Determination of the pressure yielding a specified minimum optical phonon frequency for ZnS (wurtzite)

The question is at which pressure the minimum optical phonon frequency of ZnS (wurtzite) comes to 54.6 cm⁻¹, within 0.7 cm⁻¹. It was answered by calculations with PBEsol using VASP 6.6.1. The settings available for the runs are limited to 0, 2.5, 5 and 10 GPa.

The calculation at 0 GPa, the first of the series, gave 69.1 cm⁻¹.
Since the first run, at the outermost setting, gave too high a value, only one direction was left open. Accordingly, 5 GPa was examined next, and 63.2 cm⁻¹ was obtained.
According to a straight line through the two latest results, the target lies at about 12.3 GPa. At 10 GPa, the nearest possible setting, 55.1 cm⁻¹ was obtained.
The target of 54.6 cm⁻¹ was thus met within the tolerance, and no further runs were made.